Screening crystals of space group P4/mmm by elastic constant C33

The question here is which of 14 crystals of space group P4/mmm has an elastic constant C33 of 101.52 GPa, within 20.00 GPa. The elastic constant C33 is calculated one candidate at a time with PBEsol in VASP.

The following table shows the volume per atom of the candidates, which is known from earlier calculations.

```
candidate,volume per atom (Å³)
NbMoC2,10.6
MgAl,18.9
Nb2CuRu,15.1
Ta2Cu,17.5
LuAlIn2,21.4
TaCu,14.6
Lu3InN4,12.9
TaNbB2,11.9
MgCdO2,11.6
Al5RhW2,14.8
TiTa3C4,10.7
Li5MoP2N,12.3
Ba2TaAlO6,12.8
Al2Ir,16.9
```

For crystals of space group P4/mmm, previous calculations suggest that a larger volume per atom usually goes together with a smaller value of the elastic constant C33. The search made use of this trend.

For the first candidate, Ba2TaAlO6, the calculated elastic constant C33 is 248.16 GPa. The value is too high. The next choice is therefore Nb2CuRu, which has a larger volume per atom of 15.1 Å³, and its result is 243.20 GPa. Since the result is above the target, a crystal with a larger volume per atom is chosen next. This is Ta2Cu, whose volume per atom is 17.5 Å³, and it gives 254.62 GPa. Against the rule of thumb, Ta2Cu gives a value further from the target. So the volume per atom is only a rough guide, and more candidates are tried. Since the result is above the target, a crystal with a larger volume per atom is chosen next. This is MgAl, whose volume per atom is 18.9 Å³, and it gives 100.52 GPa. Since this lies within the tolerance, this crystal is the one being searched for.